A crystal with the wanted longitudinal speed of sound among crystals of space group Imm2 that contain germanium

The target was a longitudinal speed of sound of 6.5 km/s, within 0.1 km/s. The candidates were 13 crystals of space group Imm2 that contain germanium. I calculated one at a time, with PET-OMAD-S in UPET. From earlier calculations, the candidates have the following volumes per atom.

```
candidate     volume per atom (Å³)
Pd3PtSiGe3                    15.1
Mg6SiGeSn                     22.6
W4SiGe7                       14.7
Si3GeC2                       13.1
Si4GeSn                       22.5
Si3GeSn2                      24.9
SiGe3Sn2                      26.0
SiGe2Sn3                      27.8
TaWMo2Si4Ge4                  14.3
Si2Ge3Sn                      23.4
Si9Ge                         20.3
Si3Ge4Sn2C                    21.2
W5Si9Ge                       13.5
```

For crystals of space group Imm2 that contain germanium, earlier results show a clear trend. A larger volume per atom usually means a lower longitudinal speed of sound. So I picked candidates with that in mind.

The first candidate was W4SiGe7. Its longitudinal speed of sound came out at 5.6 km/s. That falls short. A crystal with a smaller volume per atom should help, so I ran W5Si9Ge, whose volume per atom is 13.5 Å³. It gave 6.5 km/s. That matches 6.5 km/s within the tolerance. This is the one. It took two runs.